The task is to find, among 11 crystals of four elements, a crystal whose formation energy is -0.95 eV/atom to within 0.06 eV/atom. Each candidate is calculated separately using CP2K with LDA. The table below gives the volume per atom of each candidate, as known from earlier calculations.

```
candidate	volume per atom (Å³)
Zr4AlInN2 (P-6m2)	16.2
AlGaAg2Te4 (I-4)	29.4
Al8NiCuMo2 (P4/mmm)	16.6
Al2Ga3InAs6 (P3m1)	23.1
Mg5TeSeS3 (Imm2)	25.0
YSc2InN4 (I-4m2)	12.1
Al2GaInS6 (R3)	18.0
Ti2As3P2Br3 (Cm)	21.2
Ge3TeSeS (Cm)	22.2
ZrTiSn2O6 (P4mm)	13.0
GaAgTeS (I2_12_12_1)	24.4
```

Among crystals of four elements, earlier results show that a larger volume per atom mostly goes with a higher formation energy. I let this guide which candidate to try. I started with GaAgTeS. Its formation energy comes out as -0.38 eV/atom. Since the result is too high, I moved to Ti2As3P2Br3, whose volume per atom is smaller at 21.2 Å³. The result is -0.58 eV/atom. Drawing a straight line through the two latest results suggests a volume per atom of roughly 15.3 Å³. The closest remaining crystal is Zr4AlInN2, at 16.2 Å³, which yields -1.39 eV/atom. A straight line through the last two results puts the target at a volume per atom of about 18.9 Å³. Of the remaining candidates, Al2GaInS6 comes nearest (18.0 Å³), and it gives -0.96 eV/atom. This is the crystal I was looking for, so the search ends after four runs.